This search covers 8 films that contain cobalt. The target is a maximum atomic spin moment of 1.95 μB, within 0.04 μB. We run LDA in the unnamed plane-wave code for one candidate at a time.

For each candidate, the density of states near the Fermi level is known from earlier work. Here are the values.

```
candidate	crystal structure	film	DOS within 0.2 eV of the Fermi level (states/eV per atom)
Co2Pt3Ir(11-20)	–	8 Å, Ir at the surface	1.46
CoPt(11-20)	R-3m	6.6 Å	1.33
Co2Ni2Pd(110)	I4mm	3.5 Å	1.31
Fe3CoNiPt(11-20)	P3m1	7.9 Å	1.04
FeCo2Pt3(11-20)	–	8 Å, Fe at the surface	1.20
FeCo2Pt(010)	C2/m	5.2 Å	1.16
Co2NiPt3(11-20)	–	8 Å, Ni at the surface	1.44
Fe3CoB2(110)	Fmm2	3.5 Å	0.98
```

Which candidate comes next? For films that contain cobalt, earlier results help. A higher density of states near the Fermi level there mostly means a smaller maximum atomic spin moment. The first candidate is FeCo2Pt3(11-20). The calculation gives 3.00 μB. The result is too high. Next comes a crystal with a higher density of states near the Fermi level. We take Co2Pt3Ir(11-20) (1.46 states/eV per atom) and get 1.80 μB. A linear estimate from the last two results gives a density of states near the Fermi level of about 1.43 states/eV per atom. Among the crystals left, Co2NiPt3(11-20) is nearest, at 1.44 states/eV per atom. It gives 1.87 μB. This falls short. We try CoPt(11-20), with a lower density of states near the Fermi level of 1.33 states/eV per atom. It gives 1.92 μB. The result for CoPt(11-20) is 1.92 μB. This is within the tolerance, so the search ends after four runs.